Target: a mean nearest-neighbour distance of 2.071 Å for LaFe2BiO6 (R3), within 0.002 Å. The setting varied is biaxial strain in the (0001) plane, and each run is carried out with SevenNet-0 in SevenNet. Only the settings -2, -1, 0, +1 and +2 % are available for runs in this workflow.

At -1 %, the initial run yields 2.075 Å. At this point the result is too high. It is known that stretching a crystal usually moves its atoms apart, so the search moves to -2 %, obtaining 2.065 Å. No setting meets the tolerance. The target of 2.071 Å lies between the results for the neighbouring settings -2 % and -1 %, but neither is close enough. The nearer is -1 %, at 2.075 Å. A straight line between the two results reaches the target at about -1.4 %.